Which of the crystals that contain indium has the wanted formation energy

The aim is a formation energy of −0.092 eV/atom, within 0.010 eV/atom, among 10 crystals that contain indium. Each candidate gets its own PET-OMAD-S+D3(BJ) calculation in UPET 0.3.1. Candidates and their known mean atomic mass:

| candidate | structure | mean atomic mass (u) |
|---|---|---|
| SrIn2P2 | P6_3/mmc | 75.84 |
| In6SbAs3P2 | P31m | 91.45 |
| In5SbAs4 | R3m | 99.55 |
| GaInN2 | R-3m | 53.14 |
| AlGaIn4N6 | Pm | 53.34 |
| AlInSbAs | Ima2 | 84.62 |
| AlGaIn4As6 | P3m1 | 83.79 |
| In2AsP | R3m | 83.88 |
| GaIn5Sb6 | P3m1 | 114.53 |
| AlGaIn4N6 | Pc | 53.34 |

Earlier results for crystals that contain indium show that those with a higher mean atomic mass mostly have a higher formation energy. This guides the choice among the candidates. First candidate: GaIn5Sb6, with a formation energy of 0.013 eV/atom. The result lies above the target, so the search moves to a lower mean atomic mass. In6SbAs3P2, at 91.45 u, gives −0.104 eV/atom. The linear estimate from the last two results is a mean atomic mass of about 93.82 u. Of the crystals left, In5SbAs4, at 99.55 u, is nearest, and it gives −0.086 eV/atom. Found it. This crystal meets the tolerance after three runs.